Finding the strain along [0001] under uniaxial stress that gives ScNi5 (P6/mmm) a chosen volume per atom

Our goal: tune the strain along [0001] under uniaxial stress until the volume per atom of ScNi5 (P6/mmm) comes to 12.79 Å³, to within 0.01 Å³. Each run is a PBE calculation done in GPAW 26.7.0. Keep in mind that runs are possible only at -2.4, -1.6, -0.8 and 0 %, and at no other setting.

A first run at 0 % gives 12.89 Å³.

The result is too high. It helps to recall that stretching a crystal usually gives it more volume. Following that, we try -0.8 %, which gives 12.84 Å³.

The linear estimate from the last two runs is about -1.60 %. We take -1.6 %, the nearest setting we have, which gives 12.79 Å³.

Close enough, so no further runs are needed.